The goal is the biaxial strain in the (001) plane that brings the in-plane stress of Au (fcc) to -0.62 GPa, within 0.20 GPa. We calculate with PBEsol in the unnamed plane-wave code. A run is possible at -2, -1, +1 and +2 %, and at no setting in between or beyond.

The search begins at +1 %, which gives 0.19 GPa.

The current value is too high, and more stretching needs more tensile stress. The search therefore continues with -1 %, where it finds -0.62 GPa. With this result inside the tolerance, the search is complete.